Finding the pressure that gives GaAlN2 (P4/mmm) a chosen mean nearest-neighbour distance

Calculations with PET-OMat-S in UPET are used to find the pressure at which the mean nearest-neighbour distance of GaAlN2 (P4/mmm) comes to 2.0608 Å, within 0.0020 Å. Only the settings 0, 5, 10 and 20 GPa are available for runs.

A first run is made at 0 GPa. It gives 2.0869 Å. It is known that pressure usually brings the atoms closer together. As the value obtained so far is too high, the search moves to 10 GPa, and the result there is 2.0598 Å. This is within the tolerance of the target, so the search ends after two runs. By interpolation between the runs, the setting for exactly 2.0608 Å is about 9.63 GPa.